### A crystal with a chosen electronic permittivity among crystals that contain caesium

There are 14 crystals that contain caesium to choose from. We want one with an electronic permittivity of 3.537, give or take 0.040. We calculate one candidate at a time with PBE in Quantum ESPRESSO.

The following table gives the minimum direct gap of every candidate, taken from earlier calculations.

```
candidate                  minimum direct gap (eV)
Cs2PtBr6 (Fm-3m)                              1.42
CsTlBr2 (P-3m1)                               3.28
CsRbClF (P4mm)                                4.85
Cs2NaYCl6 (Fm-3m)                             5.10
CsCl (CsCl type)                              5.03
Cs2NaInCl6 (Fm-3m)                            2.96
CsNaI2 (P-3m1)                                3.54
CsCl (rock salt)                              4.86
Cs4PbBr6 (R-3c)                               3.91
Cs2S (antifluorite)                           2.52
Cs2IBr (P4/mmm)                               3.75
CsCdF3 (cubic perovskite)                     4.22
Cs2PdCl6 (Fm-3m)                              1.44
Cs2HBr (P4/mmm)                               3.31
```

Among crystals that contain caesium, a larger minimum direct gap mostly goes with a lower electronic permittivity. This is known from earlier results. It guided my choice.

The first candidate is Cs2S. Its electronic permittivity comes out as 3.464. This is too low. So we pick a crystal with a smaller minimum direct gap: Cs2PdCl6, with 1.44 eV. It gives 3.125. The result for Cs2PdCl6 moved away from the target. This goes against the rule of thumb. So minimum direct gap is not all that counts. We continue the search. Since the result is too low, we look for a smaller minimum direct gap. Cs2PtBr6 has 1.42 eV. Its result is 3.529. This result is within the tolerance, so the search is over. This is the crystal we wanted.